Among 11 gallium-doped crystals that contain oxygen, one with a change in volume per atom of 2.4 % is sought. The tolerance is 0.2 %. Calculations use PBEsol in VASP and cover one candidate per run. Known values of the distance to the site's neighbours from earlier calculations are listed for all candidates.

| candidate | crystal structure | defect | mean distance to neighbours (Å) |
|---|---|---|---|
| ZnIn4CdO8 | F-43m | Ga-doped, cell of 28 atoms | 2.041 |
| MnFeC2O6 | R-3 | Ga-doped, cell of 40 atoms | 1.767 |
| TiSnO4 | F-43m | Ga-doped, cell of 24 atoms | 1.804 |
| Sn2TiO4 | P4_2/mbc | Ga-doped, cell of 28 atoms | 2.008 |
| ZnCdSn2O6 | R3 | Ga-doped, cell of 40 atoms | 2.032 |
| LuNbSi2O8 | I-4m2 | Ga-doped, cell of 36 atoms | 1.808 |
| Si3GeO8 | Immm | Ga-doped, cell of 36 atoms | 1.924 |
| SrSiO3 | cubic perovskite | Ga-doped, cell of 40 atoms | 1.964 |
| Sr2HfTiO6 | I4/m | Ga-doped, cell of 40 atoms | 1.982 |
| MgZn2Cd3O6 | P3m1 | Ga-doped, cell of 36 atoms | 1.902 |
| MgZn2O3 | R3 | Ga-doped, cell of 24 atoms | 1.891 |

The choice of candidates relies on earlier results for gallium-doped crystals that contain oxygen. There, the change in volume per atom mostly falls as the distance to the site's neighbours rises. Those with a larger distance to the site's neighbours mostly have a smaller change in volume per atom.

The search starts with Ga-doped MgZn2Cd3O6. The calculated change in volume per atom is -0.1 %.

Since the value is too low, Ga-doped TiSnO4 follows. Its distance to the site's neighbours of 1.804 Å is smaller. The calculation gives 0.0 %.

Too low. The next pick is Ga-doped MnFeC2O6, whose distance to the site's neighbours is smaller, at 1.767 Å. It gives 2.5 %.

The condition is fulfilled by this crystal. No further candidates are examined.